Screening crystals that contain arsenic for a target band gap

B3PW91 calculations in PySCF 2.15.1, one candidate at a time, seek a band gap of 2.54 eV (within 0.10 eV) among 11 crystals that contain arsenic. Before these calculations, each structure was relaxed with PBEsol.

The table gives the mean atomic mass, already known, for every candidate.

| candidate | mean atomic mass (u) |
|---|---|
| Al3SbAs2 (P3m1) | 58.76 |
| BAs (zinc blende) | 42.87 |
| K4AgAuSbAs (Cm) | 82.24 |
| In2SbAs (P-4m2) | 106.58 |
| Al3AsP2 (I-4m2) | 36.30 |
| In4SbAs3 (P-43m) | 100.73 |
| GaAlAs2 (P-4m2) | 61.64 |
| AlGa3As3P (Pm) | 61.49 |
| Li3As (P6_3/mmc) | 23.94 |
| GaIn2AsP2 (Imm2) | 72.71 |
| GaAs (zinc blende) | 72.32 |

In earlier results for crystals that contain arsenic, the band gap is mostly smaller where the mean atomic mass is higher. Candidates are chosen accordingly.

First candidate: K4AgAuSbAs, giving 2.00 eV.

Since the value is too low, the search moves to a lower mean atomic mass: AlGa3As3P (61.49 u), giving 2.08 eV.

Too low, hence a lower mean atomic mass. BAs, at 42.87 u, gives 2.36 eV.

By a straight line through the last two results, the target lies at a mean atomic mass of about 30.90 u. Al3AsP2 (36.30 u) is nearest and yields 2.68 eV.

Search ended without a match after four runs. From the results and the search rule, the wanted crystal should have a mean atomic mass between 36.30 u and 42.87 u, but no untried candidate falls in that range. Closest result: Al3AsP2, at 2.68 eV.